Among 13 crystals of four elements, a crystal with a Debye temperature of 282 K, within 10 K, is sought. Calculations with PET-MAD-S 1.6 in UPET are carried out for one candidate after another. The following table gives the known mean atomic mass of each candidate.

```
candidate           mean atomic mass (u)
HfSi3Ge2C2 (Cmm2)                   54.0
Mg6Al3BS12 (Pm)                     28.3
WMoSiN (Pmm2)                       80.5
AlIn4Sb2As3 (Cm)                    95.5
TiW2MoSi5 (Cm)                      72.4
YSc2InN4 (I4/mmm)                   43.7
Zn2CdHg3S6 (P3m1)                   86.4
GaIn3Sb3As (Pmm2)                  106.8
Nb3Al2WC2 (P3m1)                    67.6
Ba2VInO6 (P4/mmm)                   53.6
BeCd2SeS2 (Imm2)                    62.8
GaIn2SbAs2 (I-4m2)                  95.2
YScGaN3 (P3m1)                      40.9
```

For crystals of four elements, earlier results indicate that the Debye temperature mostly falls as the mean atomic mass rises. Candidates were therefore chosen on this basis.

The first candidate is HfSi3Ge2C2, and its Debye temperature comes out as 349 K.

A crystal with a higher mean atomic mass is required, as the last value is too high. BeCd2SeS2, whose mean atomic mass is 62.8 u, yields 277 K.

The target 282 K is thereby met, so this crystal was taken as the one looked for.